**Screening crystals that contain nitrogen by Young's modulus**

This part of the data set looks for a crystal among 14 crystals that contain nitrogen whose Young's modulus is 387.9 GPa, to within 10.0 GPa. Candidates are calculated one after the other with PET-MAD-S 1.6 in UPET. Earlier calculations give the formation energy of each candidate, and these values are listed in the following table.

```
candidate,structure,formation energy (eV/atom)
AlRuN2,R-3m,-0.388
ScTi2N3,Immm,-2.069
TaNb4C3N2,Amm2,-0.812
HfTi2CN2,Immm,-1.697
Hf2VN3,P-3m1,-1.685
CdSnN2,R3m,0.249
TiInN2,P4/nmm,-0.819
Ge5SnN8,I-4,-0.044
Ti2Ta2CN3,Pmm2,-1.432
AlGa4As4N,R3m,-0.364
ZrMoCN,P-3m1,-0.575
ZrHfNb2N4,Pmm2,-1.655
CuBiN2,I-42d,0.828
Ba2VBiN4,P4mm,-0.578
```

Among crystals that contain nitrogen, earlier results indicate that a higher formation energy mostly goes with a lower Young's modulus, so the search was steered by the formation energy of each candidate.

1. A first calculation, for Ba2VBiN4, returns 63.7 GPa.
2. Since the value lies below the target, the search moves to a lower formation energy and takes ScTi2N3 (-2.069 eV/atom), which yields 401.3 GPa.
3. A straight line through the last two results puts the target at a formation energy of about -2.010 eV/atom. Of the candidates left, HfTi2CN2 comes closest, with -1.697 eV/atom, and gives 403.2 GPa.
4. Contrary to the rule of thumb, HfTi2CN2 took the value further from the target. The formation energy evidently does not decide the outcome by itself, and the search goes on. Since the value lies above the target, the search moves to a higher formation energy and takes ZrHfNb2N4 (-1.655 eV/atom), which yields 427.8 GPa.
5. The result for ZrHfNb2N4 moved away from the target, against the rule of thumb, which shows that the formation energy is not all that matters. The search continues from here. To bring the value down, the search turns to Ti2Ta2CN3, which has a higher formation energy of -1.432 eV/atom. Its result is 389.1 GPa.

This crystal is therefore the one the search was looking for, found after five runs.